Which of 10 crystals that contain oxygen has a maximum zone-centre phonon frequency without LO shift of 639.0 cm⁻¹, within 20.0 cm⁻¹? The maximum zone-centre phonon frequency without LO shift is calculated for one candidate at a time, with MACE-MPA-0+D3(BJ) in MACE. Below is the mean nearest-neighbour distance of each candidate, taken from earlier calculations.

```
candidate	structure	mean nearest-neighbour distance (Å)
LaScSi2O7	C2	1.741
LuScO3	I4/mcm	2.145
Mg4ZrTiO8	C2/m	1.997
YGaCO	P6_3mc	2.054
LiH3CO3	Pna2_1	1.213
HfAl2PbO6	Imm2	1.972
Ca2PtO4	Pbam	2.132
Ba2Br2O	Cmmm	2.926
BaCaSn2O6	P4/mmm	2.205
YNbO4	P2/c	1.988
```

We can use a trend here. Earlier results for crystals that contain oxygen show that the maximum zone-centre phonon frequency without LO shift is mostly lower where the mean nearest-neighbour distance is larger. This points to the next candidate. Candidate one is LuScO3. Its calculated maximum zone-centre phonon frequency without LO shift is 914.1 cm⁻¹. Above target, so the search turns to a larger mean nearest-neighbour distance. BaCaSn2O6 has 2.205 Å and gives 774.0 cm⁻¹. Too high. We move to a larger mean nearest-neighbour distance and pick Ba2Br2O (2.926 Å). The result is 361.1 cm⁻¹. The search ends here without a match. From the results so far and the rule behind the search, the wanted crystal should have a mean nearest-neighbour distance between 2.205 Å and 2.926 Å. None of the untried candidates falls in that range. The closest result came from BaCaSn2O6, at 774.0 cm⁻¹.